Among 13 crystals of space group P2_1/m, a crystal with a maximum zone-centre phonon frequency without LO shift of 491 cm⁻¹ within 80 cm⁻¹ is sought. The maximum zone-centre phonon frequency without LO shift is calculated for one candidate at a time, with PBE in VASP 6.6.1.

Known values of mean atomic mass for all candidates are given in the following table.

| candidate | mean atomic mass (u) |
|---|---|
| TiNi | 53.3 |
| Mg3ZnO4 | 25.3 |
| Zr2N2O | 45.3 |
| CaMgH4 | 11.4 |
| ZrHfSe4 | 97.6 |
| HfTiO4 | 48.4 |
| TiPdSi2 | 52.6 |
| Li4H3IO3 | 18.7 |
| BSbO3 | 36.1 |
| HfGeO4 | 52.5 |
| BaCNClO | 43.0 |
| BaCSNCl | 46.2 |
| BeGa2O4 | 30.4 |

Among crystals of space group P2_1/m, a higher mean atomic mass has mostly gone with a lower maximum zone-centre phonon frequency without LO shift in earlier results. The choice of candidate is guided by this.

1. A value of 668 cm⁻¹ is calculated for the first candidate, Zr2N2O.
2. With the result too high, HfTiO4 is calculated next, as its mean atomic mass of 48.4 u is higher. The value obtained is 841 cm⁻¹.
3. A step away from the target is seen for HfTiO4, against the rule of thumb. The mean atomic mass is thus not all that matters. The search is resumed. A higher mean atomic mass is sought because the last value is too high. The candidate TiNi (53.3 u) is taken and gives 242 cm⁻¹.
4. As the last value lies below the target, HfGeO4, with a lower mean atomic mass of 52.5 u, follows. It yields 853 cm⁻¹.
5. As the last value lies above the target, TiPdSi2, with a higher mean atomic mass of 52.6 u, follows. It yields 437 cm⁻¹.

This crystal is therefore the one sought, and the search ends after five runs.